**Identifying a crystal with a specified minimum direct gap among crystals of space group R3**

The aim is to find which of 10 crystals of space group R3 has a minimum direct gap of 0.583 eV, within 0.100 eV. The minimum direct gap is calculated for one candidate at a time with PBE in the unnamed plane-wave code.

The following table gives the mean nearest-neighbour distance of every candidate. These values come from earlier calculations.

```
candidate,mean nearest-neighbour distance (Å)
LaSc2GaO6,2.066
YGa3O6,1.984
YIn3O6,2.166
Al3GaSe6,2.548
YAl3O6,1.920
LaAl2GaO6,1.974
Li7BiO6,1.950
ScAlGaBiO6,1.997
LaGaB2O6,1.553
ZnCdSn2O6,2.082
```

The choice was guided by earlier results for crystals of space group R3, in which a larger mean nearest-neighbour distance mostly comes with a smaller minimum direct gap.

1. ScAlGaBiO6 is calculated first. Its minimum direct gap is 3.188 eV.
2. The result is too high, so a crystal with a larger mean nearest-neighbour distance is chosen next: Al3GaSe6, with 2.548 Å. It gives 0.561 eV.

With this result the search is complete: this crystal is the one required.